To find which of 11 crystals that contain silver came to a band gap of 3.570 eV, within 0.080 eV, candidates were calculated singly in VASP with HSEsol. The calculations used structures previously relaxed with PBE.

The candidates are listed below with their known mean atomic mass.

```
candidate      structure  mean atomic mass (u)
ZrCrAgS4            P2/m                 54.19
NaLi2AgS2          P-4m2                 34.81
Ag3BO3              R-3c                 54.63
K2Ag2GeSe4          Fddd                 75.83
Na6AgAuO4           Cmmm                 42.23
Na3Li4AgS4         P-43m                 27.74
CuAgBr2              R3m                 82.81
K3Cr2AgO8          P-3m1                 32.65
TiAg2WO6              R3                 54.34
MgAgN       half-Heusler                 48.73
NaLi4Ag3S4         P-43m                 41.88
```

The search was guided by a trend seen earlier for crystals that contain silver: where the mean atomic mass was higher, the band gap was mostly smaller. For the first candidate, Ag3BO3, the result was 2.176 eV. The value lay below the target, so K3Cr2AgO8, with a lower mean atomic mass (32.65 u), followed. It gave 3.581 eV. This was the crystal sought, and the search ended after two runs.